The objective is to find, among 13 crystals that contain copper, a crystal whose mean nearest-neighbour distance is 2.4496 Å within 0.0300 Å. Each candidate is calculated separately with PBE in the unnamed plane-wave code.

The table below lists the known mean atomic mass for each candidate.

\begin{tabular}{lrr}
\hline
candidate & structure & mean atomic mass (u) \\
\hline
HfCdCu2O4 & P-3m1 & 60 \\
LuCuSeS & I4\_1md & 87 \\
AlCoCu2 & R-3m & 53 \\
ScAlCu2O4 & P-3m1 & 33 \\
Cs2AlCuCl6 & Fm-3m & 57 \\
GaCuS2 & P3m1 & 49 \\
Cu2Pt & I4/mmm & 107 \\
In3CuAu2PdSn & Pmm2 & 128 \\
CoCu3 & Fm-3m & 62 \\
Ni3CuBi2 & P-6m2 & 110 \\
Al5NiCu4 & C2/m & 45 \\
Cu3Pd & Cu3Au type & 74 \\
Co4Cu7Si & P-43m & 59 \\
\hline
\end{tabular}

The selection relies on a trend seen in earlier results for crystals that contain copper: those with a higher mean atomic mass mostly have a larger mean nearest-neighbour distance.

The initial candidate is Cu3Pd, which gives 2.6305 Å. The result lies above the target, so AlCoCu2 is taken next because of its lower mean atomic mass of 53 u. It gives 2.5768 Å. With the result too high, a candidate with a lower mean atomic mass is selected, namely Al5NiCu4 at 45 u. It yields 2.4544 Å. This crystal matches the target of 2.4496 Å within the tolerance. The search ends after three runs.